## Searching among crystals of space group P-6m2 for a chosen maximum zone-centre phonon frequency without LO shift

To find which of 16 crystals of space group P-6m2 reaches a maximum zone-centre phonon frequency without LO shift of 121.27 cm⁻¹ within 20.00 cm⁻¹, candidates are calculated in turn with PET-OMat-S in UPET 0.3.1. Each candidate's mean atomic mass, which is already available, is given in the table below.

```
candidate   mean atomic mass (u)
Mn6AlSn                    59.42
GaAlN2                     31.18
AgAu4Sn                   169.08
KBa2PCl2                   69.27
Rb4CuSbBr3                 85.21
Zr3Hf2Pb                  139.64
Nb5C2N3                    53.06
Zr7V                       86.19
ZrNbN2                     53.04
CoNiPd2Ge2                 79.29
Sc2MnSiN4                  28.62
YBe2BrN2                   35.81
Ga6CuPt                    84.62
HfAlC2                     57.37
CoCuSn2                    89.97
Co9Mo                      62.63
```

The search is guided by a trend seen in earlier results for crystals of space group P-6m2, where a higher mean atomic mass mostly comes with a lower maximum zone-centre phonon frequency without LO shift.

For CoCuSn2, the first candidate, the result is 222.36 cm⁻¹. As the result exceeds the target, we turn to a crystal with a higher mean atomic mass, namely Zr3Hf2Pb (139.64 u), which yields 170.74 cm⁻¹. The result lies above the target, so the next choice is AgAu4Sn, with a higher mean atomic mass of 169.08 u. This gives 132.03 cm⁻¹. This is the crystal the search was looking for, so no further candidates need to be checked.